## Exercise: setting the Poisson's ratio of BN (zinc blende) by changing the share of B replaced by Al

We want to know at which share of B replaced by Al the Poisson's ratio of BN (zinc blende) comes to 0.2145, allowing 0.0060 either way. PBEsol calculations in VASP will tell us. Keep in mind that runs exist for 0, 25, 50, 75 and 100 % only.

We start at 0 % and get 0.1240.

Our first run sat at the end of the range of settings, and its value came out too low. Only settings on one side remain, so we try 50 % next, which gives 0.2282.

We know the target lies between the results at 0 % and 50 %. So we calculate at 25 %, between these two, and obtain 0.1957.

Between 25 % and 50 % there is no other setting to try, and the target of 0.2145 falls between their results. Neither result is within the tolerance. We report 50 % as the closest, with 0.2282, and note that a straight line between the two results crosses 0.2145 at about 39 %.

The table gives the complete set of runs described above, from first to last.

\begin{tabular}{lr}
\hline
share replaced (\%) & Poisson's ratio \\
\hline
0 & 0.1240 \\
50 & 0.2282 \\
25 & 0.1957 \\
\hline
\end{tabular}